Searching among crystals of space group C2/m for a target formation energy

We search 8 crystals of space group C2/m for one whose formation energy equals -0.8425 eV/atom within 0.0500 eV/atom. Each candidate requires a calculation with PET-MAD-S 1.6+D3(BJ), carried out in UPET 0.3.1. The table below lists the candidates together with their mean atomic mass, which is already known.

| candidate | mean atomic mass (u) |
|---|---|
| Li2YBiS4 | 55 |
| AsPTe3 | 98 |
| LiBiCl4 | 60 |
| Li2ScBiS4 | 50 |
| Bi2TeSe2 | 141 |
| Li2LaBiS4 | 61 |
| SbBr3 | 90 |
| ScAuCl4 | 64 |

In earlier results for crystals of space group C2/m, the mean atomic mass and the formation energy mostly rise together: a higher mean atomic mass goes with a higher formation energy. This is used to select the next candidate. The calculation for ScAuCl4, the first candidate, yields -1.6205 eV/atom. Since the value lies below the target, AsPTe3 follows, with its higher mean atomic mass of 98 u. It yields 0.0808 eV/atom. According to a straight line through the last two points, the target lies at a mean atomic mass of about 80 u. The remaining candidate closest to this is SbBr3 (90 u), giving -0.8647 eV/atom. Since this is within the tolerance, this crystal is the one that was looked for.